We looked for the biaxial strain in the (0001) plane at which the minimum direct gap of Si3N4 (P31c) comes to 4.67 eV, allowing a tolerance of 0.03 eV. Each run used PBE+D3 in SIESTA 5.4.2. The crystal structures were relaxed beforehand with PBE, a different method from the one used for the values here. Bear in mind that we can only look at -3, -2, -1 and 0 %, since those are the settings for which runs can be done here.

The first run, at -2 %, gives 5.01 eV.

The value is above the target. With only one point the direction is not yet known, so we tried -3 % next and got 5.15 eV.

From the last two runs, a linear estimate places the target at about +0.4 %. At 0 %, the closest available setting, the result is 4.65 eV.

That is close enough to the target of 4.67 eV, and the search ends.